For SrCaF4 (R-3m), the goal is a volume per atom of 15.87 Å³ within 0.04 Å³, and PBE calculations in GPAW are used to find the biaxial strain in the (0001) plane that achieves it. Because the runs could be performed only at -1.5, 0, +1.5 and +3 %, the search for the wanted value is restricted to these settings.

A first calculation at -1.5 % gives 15.13 Å³. The value so far was too low. Because stretching a crystal usually gives it more volume, the next run used 0 %, which gave 15.37 Å³. The straight line through the two latest points crosses the target at about +3.1 %, and the nearest available setting, +3 %, yields 15.88 Å³. This lies within the tolerance, so the search ends here.